Which of 10 crystals that contain nitrogen has a minimum direct gap of 3.7 eV, within 0.1 eV? To find out, the minimum direct gap is calculated with PBE in VASP for one candidate at a time.

Before the search begins, the mean atomic mass is known for all candidates. The values are listed below.

<table>
<tr><th>candidate</th><th>structure</th><th>mean atomic mass (u)</th></tr>
<tr><td>Si3Ge3N8</td><td>Imm2</td><td>29.59</td></tr>
<tr><td>Al3NO3</td><td>R-3m</td><td>20.42</td></tr>
<tr><td>ZrSiN2O</td><td>Cc</td><td>32.66</td></tr>
<tr><td>Sc2AlIn3N6</td><td>P2/m</td><td>45.45</td></tr>
<tr><td>BeSiN2</td><td>P3m1</td><td>16.28</td></tr>
<tr><td>Ge3Sn3N8</td><td>Cc</td><td>49.01</td></tr>
<tr><td>KNO3</td><td>R3m</td><td>20.22</td></tr>
<tr><td>Ga3InN4</td><td>Amm2</td><td>47.50</td></tr>
<tr><td>AlGa2In3N6</td><td>P3m1</td><td>49.58</td></tr>
<tr><td>LuN</td><td>P6_3/mmc</td><td>94.49</td></tr>
</table>

To guide the choice, we rely on earlier results for crystals that contain nitrogen: in these, a higher mean atomic mass is mostly found together with a smaller minimum direct gap.

Our first calculation is for Sc2AlIn3N6, and the result is 1.0 eV. We are below the target, so a crystal with a lower mean atomic mass comes next. For BeSiN2, with 16.28 u, the value is 3.7 eV. This is close enough to the target of 3.7 eV, so this is the crystal we set out to find.